Using BKS in LAMMPS, we search for the biaxial strain in the (0001) plane at which the in-plane stress of SiO2 (P3_121) equals 2.23 GPa within 0.20 GPa. At present, runs can be done only at -2.4, -1.2, +1.2 and +2.4 %.

The first run, at +1.2 %, gives 1.09 GPa.
The value so far is too low. Since more stretching needs more tensile stress, the next run used +2.4 %, which gave 2.09 GPa.
This is close enough to the target, and the search ends after two runs.